We look among 11 crystals of space group P222_1 for one with an effective hole mass of 2.0 mₑ, to within 0.1 mₑ. Each candidate is calculated separately with PBEsol in VASP 6.6.1.

For each candidate we already have the band gap from previous calculations, as listed here:

| candidate | band gap (eV) |
|---|---|
| Mg4HfTiSe8 | 0.61 |
| HfSi2GeO8 | 3.56 |
| ScInAg2S4 | 1.21 |
| Ga2AgAuS4 | 0.39 |
| AlGaCu2Se4 | 0.50 |
| MgZnCd2S4 | 1.73 |
| AlGaAg2S4 | 1.37 |
| MgZnCd2Se4 | 1.11 |
| MgZnCd2Te4 | 1.14 |
| BPC2 | 0.60 |
| Mg4HfTiS8 | 1.01 |

Among crystals of space group P222_1, a larger band gap has mostly gone with a larger effective hole mass in earlier results, and this guides which candidate to try next.

First up is AlGaAg2S4, with a calculated effective hole mass of 0.5 mₑ.

To bring the value up toward the target, we try a larger band gap. HfSi2GeO8, at 3.56 eV, gives 2.0 mₑ.

Target met: HfSi2GeO8 gives 2.0 mₑ.